The aim is to find the biaxial strain in the (001) plane at which the minimum direct gap of CaTiO3 (cubic perovskite) reaches 2.28 eV, to within 0.01 eV. This is answered with PBE calculations in VASP 6.6.1. It should be borne in mind that the workflow permits runs at -1, 0, +1 and +2 % alone.

At 0 %, the starting point, the result is 2.32 eV. That is too high, but which way to go is not yet known from one run. A trial at -1 % gives 2.33 eV. The last step went the wrong way, so the next run is at +1 %, on the other side. It gives 2.28 eV. That lies within tolerance of the target of 2.28 eV, and the search stops after three runs.